Calculations with PBEsol in VASP 6.6.1 are used to determine the pressure at which Ge2SeS (R-3m) attains a density of 5.26 g/cm³, to within 0.01 g/cm³. Only the settings 0, 0.5, 1 and 2 GPa are open to calculation, which means that the value in question has to be located within this fixed set.

A first calculation at 2 GPa yields 5.40 g/cm³. It is known that pressure raises the density. With the current value too high, this fixes the side on which the search must continue, and the run with 0.5 GPa returned 5.29 g/cm³. A linear estimate from the last two results places the target at about 0.09 GPa, so the next run is made at 0 GPa, the closest setting available, and gives 5.26 g/cm³. That meets the target. The setting sought is 0 GPa, with a result of 5.26 g/cm³, found in three runs.